Screening sheets that contain iodine for a target ionisation energy

Calculations with LDA in GPAW are made one candidate at a time to find which of 12 sheets that contain iodine has an ionisation energy of 5.981 eV, within 0.030 eV. The geometries used here had been relaxed with PBE+D3(BJ).

Earlier calculations give the following values of band gap for the candidates.

```json
[
  {"candidate": "MgZnI4", "form": "2 layers", "band gap (eV)": 1.85},
  {"candidate": "BiSbSe2I2", "form": "2 layers", "band gap (eV)": 1.32},
  {"candidate": "MgHgI4", "form": "single layer", "band gap (eV)": 1.92},
  {"candidate": "MgI2", "form": "3 layers", "band gap (eV)": 3.62},
  {"candidate": "LiInI2Br2", "form": "2 layers", "band gap (eV)": 1.45},
  {"candidate": "CdPbI4", "form": "2 layers", "band gap (eV)": 2.18},
  {"candidate": "CdI2", "form": "turned 180°, I over a deeper I", "band gap (eV)": 2.32},
  {"candidate": "BiSbI6", "form": "2 layers", "band gap (eV)": 2.03},
  {"candidate": "PbI2", "form": "3 layers", "band gap (eV)": 2.20},
  {"candidate": "TeI", "form": "2 layers", "band gap (eV)": 0.48},
  {"candidate": "MnPbI2Cl2", "form": "2 layers", "band gap (eV)": 1.49},
  {"candidate": "Sb2SeSI2", "form": "single layer", "band gap (eV)": 1.61}
]
```

The choice of candidates follows a trend seen in earlier results for sheets that contain iodine, where a larger band gap mostly goes with a higher ionisation energy. Candidate 1 is LiInI2Br2, and the result is 6.635 eV. The value lies above the target, so TeI, whose band gap is smaller at 0.48 eV, is calculated next. It gives 5.282 eV. From a straight line through the last two results, the target corresponds to a band gap of about 0.98 eV. The nearest candidate left is BiSbSe2I2, with 1.32 eV. It gives 5.999 eV. This lies inside the tolerance, which identifies this crystal as the one sought.